A screen of crystals that contain nitrogen for a chosen maximum zone-centre phonon frequency without LO shift

Using PBE in VASP, the maximum zone-centre phonon frequency without LO shift was computed candidate by candidate to find, among 11 crystals that contain nitrogen, one at 1072 cm⁻¹ within 20 cm⁻¹. Earlier calculations had provided the mean nearest-neighbour distance for every candidate, as summarised in the following table.

```json
[
  {"candidate": "CoN", "structure": "zinc blende", "mean nearest-neighbour distance (Å)": 1.84},
  {"candidate": "Al2Ga3InP3N3", "structure": "P31m", "mean nearest-neighbour distance (Å)": 2.10},
  {"candidate": "Al3InP2N2", "structure": "Pm", "mean nearest-neighbour distance (Å)": 2.05},
  {"candidate": "Hf3TiC2N2", "structure": "P4mm", "mean nearest-neighbour distance (Å)": 2.20},
  {"candidate": "Al7BN8", "structure": "Pm", "mean nearest-neighbour distance (Å)": 1.81},
  {"candidate": "LiNO3", "structure": "R3m", "mean nearest-neighbour distance (Å)": 1.40},
  {"candidate": "YSc2GaN4", "structure": "P4mm", "mean nearest-neighbour distance (Å)": 2.15},
  {"candidate": "ScAlInN3", "structure": "P3m1", "mean nearest-neighbour distance (Å)": 2.19},
  {"candidate": "Al3Ga3As2N4", "structure": "Cm", "mean nearest-neighbour distance (Å)": 2.05},
  {"candidate": "YBe2N2Cl", "structure": "P-6m2", "mean nearest-neighbour distance (Å)": 2.01},
  {"candidate": "Al2In3BN6", "structure": "P31m", "mean nearest-neighbour distance (Å)": 1.83}
]
```

The selection relied on a trend observed earlier for crystals that contain nitrogen: where the mean nearest-neighbour distance was larger, the maximum zone-centre phonon frequency without LO shift was mostly lower. The calculation for Al3Ga3As2N4, the first candidate, yielded 585 cm⁻¹. The value lay below the target, and the search moved to a smaller mean nearest-neighbour distance. The candidate Al7BN8, with a mean nearest-neighbour distance of 1.81 Å, gave 937 cm⁻¹. This result was too low, so a crystal with a smaller mean nearest-neighbour distance was taken next: LiNO3, with 1.40 Å, gave 1364 cm⁻¹. The interval from 1.40 Å to 1.81 Å in mean nearest-neighbour distance was indicated by the results and the search rule as the location of the wanted crystal. No untried candidate lay within it, so the search was closed. The closest computed value was that of Al7BN8, 937 cm⁻¹.